## Solution: the biaxial strain in the (0001) plane needed for a given minimum direct gap of BaTiO3 (R3m)

The task is to find the biaxial strain in the (0001) plane at which BaTiO3 (R3m) has a minimum direct gap of 2.953 eV, to within 0.020 eV. The minimum direct gap is calculated with PBE in CP2K 2026.2. Only the settings -2, -1, 0, +1 and +2 % are available for the runs, so the answer has to be one of these.

The search begins with a run at 0 %, which gives 3.049 eV.

The first result exceeds the target. A second point is needed to see the direction, so we calculate at −1 % and get 2.953 eV.

The search is therefore complete after two runs, with the result within the tolerance.